## Mg4TeSe3 (Pm-3m): the biaxial strain in the (111) plane at which a target volume per atom is reached

This page records a search for the biaxial strain in the (111) plane that gives Mg4TeSe3 (Pm-3m) a volume per atom of 21.450 Å³, within 0.060 Å³. All runs were made with HSE06 in the unnamed plane-wave code. Runs may be carried out at -2, -1, 0, +1 and +2 %, and at no other settings.

A first run at 0 % gives 21.921 Å³. Because stretching a crystal usually gives it more volume, a value that is too high indicates on which side the next setting should lie. The setting -2 % was taken and yielded 21.298 Å³. The target lies between the results at -2 % and 0 %, so -1 % is tried next. It gives 21.609 Å³. Since no setting lies between -2 % and -1 %, and neither of their results is within the tolerance of the target, the search stops here. The target of 21.450 Å³ is bracketed by the two results. The closest result is 21.298 Å³, at -2 %, and a straight-line estimate gives about -1.5 % for 21.450 Å³.